We search 10 cadmium-doped crystals for a substitution energy of 0.4 eV, allowing a deviation of 0.1 eV. The calculations, one candidate at a time, use PET-OMAD-S in UPET 0.3.1.

Earlier calculations already give the distance to the site's neighbours for each candidate, as listed in the following table.

| candidate | crystal structure | defect | mean distance to neighbours (Å) |
|---|---|---|---|
| Mg4SiSnO8 | F-43m | Cd-doped, cell of 28 atoms | 2.24 |
| Li2AlGa2Ge | Cm | Cd-doped, cell of 24 atoms | 2.74 |
| InTlP2 | Cm | Cd-doped, −2% biaxial strain in the (11-20) plane, cell of 36 atoms | 2.54 |
| GaAlP2 | P-4m2 | Cd-doped, cell of 32 atoms | 2.50 |
| Ti2InN | P6_3/mmc | Cd-doped, cell of 32 atoms | 3.00 |
| NaPd3O4 | Pm-3n | Cd-doped, cell of 32 atoms | 2.41 |
| Ta2Ag2Te3S3 | Amm2 | Cd-doped, cell of 30 atoms | 2.62 |
| Lu2Zn17 | R-3m | Cd-doped, cell of 38 atoms | 2.66 |
| ScGe2SbSe5 | – | Cd-doped, sheet, cell of 36 atoms | 2.85 |
| Nb3In | Pm-3n | Cd-doped, cell of 32 atoms | 2.93 |

The choice of candidates is guided by earlier results for cadmium-doped crystals, in which a larger distance to the site's neighbours mostly comes with a lower substitution energy.

We begin the search with Cd-doped Lu2Zn17, obtaining a substitution energy of 0.7 eV. Because the value is above the target, we look for a larger distance to the site's neighbours and take Cd-doped Li2AlGa2Ge (2.74 Å). Its result is 0.5 eV. At 0.5 eV, the result for Cd-doped Li2AlGa2Ge meets the target of 0.4 eV, and the search is complete after two runs.